Our aim is to find the pressure at which Ga2GeBi2Te7 (P3m1) has a volume per atom of 26.7 Å³, within 0.2 Å³. To this end we carry out a series of rev-vdW-DF2 calculations in Quantum ESPRESSO. The only settings at which we can run the calculation are 0, 1.5, 3 and 6 GPa.

At 0 GPa, the first calculation gives a value of 29.9 Å³. So far the result is too high. Physics tells us that pressure lowers the volume per atom, and following that hint we move to 1.5 GPa, where the value comes out at 28.9 Å³. The straight line through the two most recent runs crosses the target at about 4.8 GPa. Taking the closest available setting, 6 GPa, we find 26.7 Å³. That falls within the tolerance, so no further runs are needed, and the search is complete after three runs.